The question considered here is which biaxial strain in the (0001) plane brings the volume per atom of NiPt (R-3m) to 13.437 Å³, to within 0.020 Å³. It is answered by calculations in SevenNet with SevenNet-0. Runs were possible at -1, 0, +1 and +2 % only, and the discussion below is confined to these settings.

The first calculation, at +1 %, gives 13.630 Å³. At −1 %, the calculation gives 13.386 Å³. This setting was selected because the preceding value was too high and because stretching a crystal usually gives it more volume. The results at −1 % and +1 % lie on either side of the target. Accordingly, 0 % is calculated next, giving 13.501 Å³. It follows that none of the available settings satisfies the criterion. The target of 13.437 Å³ lies between the values obtained at −1 % and 0 %, two neighbouring settings, but each deviates by more than the tolerance. The smaller deviation belongs to −1 %, at 13.386 Å³. By linear interpolation, the target would be reached at approximately −0.6 %.